Screening crystals that contain indium for a target transverse speed of sound

This search covers 8 crystals that contain indium. The aim is a transverse speed of sound of 2.35 km/s, within 0.02 km/s, calculated with WC in GPAW, one crystal after another. The table lists the mean nearest-neighbour distance of every candidate, taken from earlier calculations.

```
candidate              mean nearest-neighbour distance (Å)
TiInAu (half-Heusler)                                 2.71
InP (zinc blende)                                     2.54
InAlSb2 (P-4m2)                                       2.71
AlInAs2 (P-4m2)                                       2.51
HfInAu (half-Heusler)                                 2.77
InAs (zinc blende)                                    2.63
InN (rock salt)                                       2.32
In2AsP (P-4m2)                                        2.57
```

The choice follows a trend from earlier results: in crystals that contain indium, the mean nearest-neighbour distance and transverse speed of sound mostly move in opposite directions, so a larger mean nearest-neighbour distance points to a lower transverse speed of sound. We start with HfInAu and get 2.15 km/s. Below target, so a smaller mean nearest-neighbour distance is next: TiInAu (2.71 Å) gives 2.16 km/s. The result lies below the target. Next is InAs, whose mean nearest-neighbour distance is smaller (2.63 Å), and it yields 2.16 km/s. Since the value is too low, we try In2AsP, which has a smaller mean nearest-neighbour distance (2.57 Å). Result: 2.35 km/s. The result meets the target of 2.35 km/s, so this crystal is the answer.